### Selecting among crystals of three elements a crystal with a prescribed band gap

Among 8 crystals of three elements, one is sought whose band gap equals 6.0 eV within 0.2 eV. The candidates are calculated one after the other with PBE0@PBE in GPAW. Prior to the calculations, each crystal structure had been relaxed with PBEsol.

The mean atomic mass is known for every candidate and is given in the following table.

| candidate | mean atomic mass (u) |
|---|---|
| Si5GeN8 (I-4) | 23 |
| LiBiCl6 (R-3) | 54 |
| LiNbO3 (R3c) | 30 |
| In3AsP2 (P3m1) | 80 |
| CdSe4S (Pmn2_1) | 77 |
| AlTlSe2 (I4/mcm) | 97 |
| OsSbSe (P2_1/c) | 130 |
| MgZnSe2 (R3m) | 62 |

Among crystals of three elements, the band gap has in earlier results mostly fallen as the mean atomic mass rises, and the search is guided accordingly. The first crystal calculated is MgZnSe2, with a result of 3.3 eV. The result lies below the target. The next choice is therefore Si5GeN8, whose mean atomic mass of 23 u is lower. Its result is 5.9 eV. The result matches the target of 6.0 eV within the tolerance, so this crystal is the one looked for, found after two runs.